Using VASP with PBEsol, we locate the biaxial strain in the (0001) plane at which MgCd3Cu2O6 (P3m1) reaches a volume per atom of 13.543 Å³ to within 0.010 Å³. The available settings are limited to -0.8, 0, +0.8 and +1.6 %.

At 0 %, the first calculation yields 13.446 Å³. We know that stretching a crystal usually gives it more volume. As the present value is too low, the search continues with +0.8 % and obtains 13.540 Å³. This satisfies the tolerance, and the search concludes.